### Choice of biaxial strain in the (0001) plane for a required strain normal to the plane in WMo3N4 (P-6m2)

This memo tracks a search on WMo3N4 (P-6m2). The biaxial strain in the (0001) plane is varied until the strain normal to the plane is 1.874 % within 0.200 %. All runs use MACE-MPA-0 in MACE. Runs are possible at -3, -1.5, +1.5 and +3 % only.

Start at −1.5 %. Result: 0.863 %.

Current result: too low. From physics, a crystal that is stretched in a plane usually gets thinner across it. So the search moves to −3 %. Result: 1.752 %.

This falls within the tolerance, and the search is done.